Locating a prescribed minimum direct gap within a set of crystals that contain oxygen

The search covers 11 crystals that contain oxygen. The target is a minimum direct gap of 2.3 eV with a tolerance of 0.1 eV, and each candidate is calculated singly with optB88-vdW in VASP 6.6.1. The crystal structures were relaxed beforehand with PBE. For each candidate the mean atomic mass is known in advance, as listed below.

| candidate | structure | mean atomic mass (u) |
|---|---|---|
| MgSiO3 | C2/m | 20.1 |
| Sr2TiSnO6 | P4/mmm | 43.8 |
| Sc3GaO6 | R3 | 30.1 |
| La3Ti2N3O4 | Immm | 51.5 |
| Ti3GeO8 | Cm | 28.7 |
| SiO2 | P6_222 | 20.0 |
| ZrSnPb2O6 | Pmm2 | 72.0 |
| LiGaO2 | I4_1/amd | 27.2 |
| NbVAg2O6 | R3 | 45.6 |
| SiO2 | fluorite | 20.0 |
| Na2TaNbO6 | P4/mmm | 41.6 |

Earlier results for crystals that contain oxygen show that the mean atomic mass and the minimum direct gap mostly move in opposite directions. This trend guides the choice of candidates. The calculation begins with Sc3GaO6 and yields 4.3 eV. The result is above the target. Moving to a higher mean atomic mass leads to La3Ti2N3O4, whose mean atomic mass is 51.5 u. The calculation gives 1.1 eV. The last two results define a straight line that meets the target at a mean atomic mass near 43.5 u. The candidate Sr2TiSnO6, with 43.8 u, comes closest. The calculation gives 2.3 eV. This crystal is therefore the one sought, and the search ends.